For YAl3 (Cu3Au type), we seek the share of Al replaced by In giving a bulk modulus of 54.6 GPa, with a tolerance of 0.4 GPa, from PBE calculations carried out in the unnamed code. Calculations are available only at 0, 16.7, 66.7, 83.3 and 100 %.

At 16.7 %, the first calculation yields 70.7 GPa. The value is too high. One run cannot indicate the direction, so we add a second run at 83.3 %, which gives 55.8 GPa. The direction was correct but the step too small. The run at 100 %, beyond the last one, yields 53.6 GPa. Between 83.3 % and 100 %, two adjacent settings, the result passes through 54.6 GPa without either run falling within the tolerance. The search thus ends without a match. The nearest result, 53.6 GPa, belongs to 100 %, and interpolation places the target at about 92 %.